This search runs through 12 crystals that contain lithium, one calculation at a time, until one has a linear thermal expansion coefficient at 300 K of 18 ×10⁻⁶/K, within 1 ×10⁻⁶/K. All calculations use PET-OMAD-S in UPET 0.3.1.

Earlier calculations already provide the shear modulus of each candidate, as listed below.

```
candidate          shear modulus (GPa)
K2Li2TeS (Imma)                     14
LiScAl6 (Fm-3m)                     53
Li2AuGe (F-43m)                     31
LiCoSe2 (R-3m)                      32
LiGa2Rh (Heusler)                   36
LiBeP (P4/nmm)                      46
LiCo2Ge (Heusler)                   99
Li3AgBr4 (Pm-3m)                    15
NaLi5 (P-62m)                        4
SrLi (CsCl type)                     8
Li2AlPt (F-43m)                     38
LiCd (Fd-3m)                        17
```

The choice of candidates is guided by what earlier results show for crystals that contain lithium: a higher shear modulus usually comes with a smaller linear thermal expansion coefficient at 300 K.

First in line is SrLi, with a result of 29 ×10⁻⁶/K. To bring the value down toward the target, we take Li2AlPt, with a higher shear modulus of 38 GPa. Its result is 15 ×10⁻⁶/K. A linear estimate from the two latest results suggests a shear modulus of roughly 32 GPa. Among those not yet tried, LiCoSe2 is nearest, with 32 GPa. Its result is 24 ×10⁻⁶/K. Joining the last two results with a straight line points to a shear modulus near 36 GPa. The closest remaining candidate is LiGa2Rh, at 36 GPa, which yields 16 ×10⁻⁶/K. After four runs, the search comes up empty. The results point to a shear modulus somewhere between 32 GPa and 36 GPa for the wanted crystal, but no remaining candidate has one there. The nearest was LiGa2Rh, at 16 ×10⁻⁶/K.